### Identification of a crystal with a target volume per atom among crystals of space group I4/mmm

For a set of 9 crystals of space group I4/mmm, a candidate with a volume per atom of 11.030 Å³, within 0.500 Å³, was sought. The calculations were performed with VASP and PBEsol, one candidate at a time.

The following table gives the known mean atomic mass for each candidate.

\begin{tabular}{lr}
\hline
candidate & mean atomic mass (u) \\
\hline
Al3Cu4 & 48 \\
Sb2SeO2 & 71 \\
Zr2HfO6 & 51 \\
LuPd2Si2 & 89 \\
Cs2HgF4 & 77 \\
LaRu2Si2 & 79 \\
Sr4As2O & 74 \\
Sn4PbS5 & 84 \\
TbNi2B2C & 52 \\
\hline
\end{tabular}

Earlier results for crystals of space group I4/mmm show that those with a higher mean atomic mass mostly have a larger volume per atom. This trend was used to guide the choice of candidates.

For Cs2HgF4, the first candidate, the volume per atom was calculated as 22.090 Å³. This result is too high, so a crystal with a lower mean atomic mass was chosen next: Zr2HfO6, whose mean atomic mass is 51 u. It gave 10.741 Å³. This crystal is therefore the one that was sought, and the search was ended.